Task: among 10 films with (0001) faces, locate one whose ionisation energy lies within 0.200 eV of 3.617 eV. Each candidate gets its own PBE0@PBE calculation in GPAW. Before these calculations, another method, PBEsol, relaxes the crystal structures.

The band gaps of the candidates come from earlier calculations and are listed below.

| candidate | crystal structure | film | band gap (eV) |
|---|---|---|---|
| CO2(0001) | P3_121 | 4.6 Å | 8.51 |
| Ba3GaN3(0001) | P6_3/m | 5.7 Å | 2.35 |
| Ga2O3(0001) | R-3c | 4.5 Å | 4.88 |
| GaInO3(0001) | R-3 | 18.8 Å | 4.03 |
| Si3N4(0001) | P6_3/m | 4.4 Å | 3.41 |
| CaMg2Bi2(0001) | P-3m1 | 7.6 Å | 1.91 |
| SnO2(0001) | P3_121 | 10.4 Å | 4.07 |
| Y2O3(0001) | R-3c | 7.5 Å | 5.02 |
| In2O3(0001) | R-3c | 4.9 Å | 3.40 |
| Al2S3(0001) | R-3c | 8.2 Å | 4.09 |

The choice follows a trend from earlier results: in films with (0001) faces, the band gap and ionisation energy mostly rise together, so a larger band gap points to a higher ionisation energy. The calculation for SnO2(0001), our first pick, gives 9.086 eV. Too high. We pick Ba3GaN3(0001) with a smaller band gap of 2.35 eV and obtain 3.755 eV. This crystal fits 3.617 eV, so the search closes after two runs.